I search for the strain along [0001] under uniaxial stress that gives LiHf2InO6 (R3) a transverse strain of -0.201 %, within 0.040 %. The runs use PBEsol in VASP 6.6.1. I can run the calculations at -2, -1, +1 and +2 % and at no other settings.

Starting at -2 %, I get a value of 0.368 %. So far the value comes out too high. I choose +1 % next because a crystal that is stretched in one direction usually shrinks across it, and it gives -0.176 %. This lies within the tolerance, so I stop the search.